For LaAlO3 (cubic perovskite), the minimum direct gap should be 3.378 eV, within 0.020 eV. Which strain along [001] under uniaxial stress gives this? PBEsol calculations in the unnamed code are used to find out. Runs are possible only at -3, -2, -1 and 0 %.

At 0 %, the first run gives 3.536 eV. The first run sat at an end of the range. Its value was too high. So only the settings on one side are left. We try -1 % next and get 3.438 eV. The last two runs give a straight line. It reaches the target at about -1.6 %. We run at -2 %, the nearest setting, and get 3.336 eV. The results for -2 % and -1 % bracket 3.378 eV. Both miss the tolerance. We report -2 % as the closest, with 3.336 eV. A straight line through the two results gives about -1.6 % for the target.